The goal is a lattice parameter a of 5.195 Å for Ni4Si3Ge (Pm), within 0.007 Å. We vary the pressure and calculate with PBE in VASP. Calculations are available only at 0, 4, 8 and 16 GPa.

At 16 GPa, the result is 5.116 Å.

So far the value is too low. The next setting is 4 GPa, chosen because pressure usually shortens the lattice parameters. It gives 5.217 Å.

Drawing a straight line through the last two results points to about 6.6 GPa. At the nearest setting, 8 GPa, the result is 5.182 Å.

No setting meets the tolerance. The target of 5.195 Å lies between the results for 4 GPa and 8 GPa, two neighbouring settings. The closer one is 8 GPa, with 5.182 Å. A straight line between the two results reaches the target near 6.5 GPa.